### Crystals of two elements: screening for a target elastic constant C44

This report follows a search among 10 crystals of two elements. The target is an elastic constant C44 of 174.8 GPa within 7.0 GPa, and we calculate each candidate with WC in Quantum ESPRESSO 7.5.

For each candidate, the volume per atom is already known from earlier calculations:

```
candidate	structure	volume per atom (Å³)
YSb	rock salt	28.656
HgS	zinc blende	25.606
ScN	rock salt	11.177
GeSe	rock salt	21.589
VSe	rock salt	17.754
CsCl	rock salt	41.322
CoSi2	fluorite	12.560
SiO2	P3_121	12.876
NbC	rock salt	11.074
ScS	rock salt	17.125
```

The choice follows a trend from earlier results for crystals of two elements: where the volume per atom is larger, the elastic constant C44 is mostly lower.

First we calculate CoSi2 and obtain 92.2 GPa. We are below the target and move to a smaller volume per atom: NbC, at 11.074 Å³, yields 171.8 GPa. This crystal meets the criterion, and the search closes.